The task is to find the biaxial strain in the (001) plane at which the in-plane stress of SiGe5Sn2 (I-42m) reaches -1.3 GPa, within 0.2 GPa. We answer it with LDA calculations in CP2K. Here the available settings are -2, -1, +1 and +2 %, and results exist for no others.

Starting at -2 %, the result is -2.6 GPa.

We know that more stretching needs more tensile stress. With the value so far too low, this tells us to continue with +1 %, and that run yields 1.2 GPa.

The linear estimate from the last two runs is about -1.0 %, so the next run is at the nearest available setting, -1 %. It gives -1.2 GPa.

This meets the target of -1.3 GPa within the tolerance, which ends the search.